This study addressed the biaxial strain in the (0001) plane required for a mean nearest-neighbour distance of 2.7688 Å in SiTe2 (CdI2 type), within 0.0020 Å. The mean nearest-neighbour distance was calculated with rVV10 using the unnamed code. Only the settings -1.2, 0, +1.2 and +2.4 % were available for the calculations.

A first calculation was performed at -1.2 % and yielded 2.7543 Å.

The result was too low, so the next setting was taken on the side indicated by the relation that stretching a crystal usually moves its atoms apart. 0 % was then calculated, giving 2.7689 Å.

This value fell within the tolerance, so the search was concluded after two runs.

Interpolation between the runs indicated that exactly 2.7688 Å would be reached at about -0.01 %.